### Sr2ZrHfO6 (P4/mbm): adjusting the biaxial strain in the (001) plane to reach a given density

The task is to find the biaxial strain in the (001) plane at which Sr2ZrHfO6 (P4/mbm) has a density of 6.164 g/cm³, to within 0.020 g/cm³, using calculations with PBE in VASP. The calculations in this exercise can only be run at the following settings: -2.4, -1.2, 0, +1.2 and +2.4 %.

At 0 %, where we start, the calculation gives 6.391 g/cm³. Our current result is too high, and we know that stretching a crystal usually lowers its density. This tells us which side of the range to search, and the next run, with +1.2 %, gives 6.278 g/cm³. A linear estimate from the last two runs puts the target at roughly +2.4 %. The nearest setting available is +2.4 %, which gives 6.166 g/cm³. Since the value now falls within the tolerance, no further runs are needed, and the search finishes after three runs.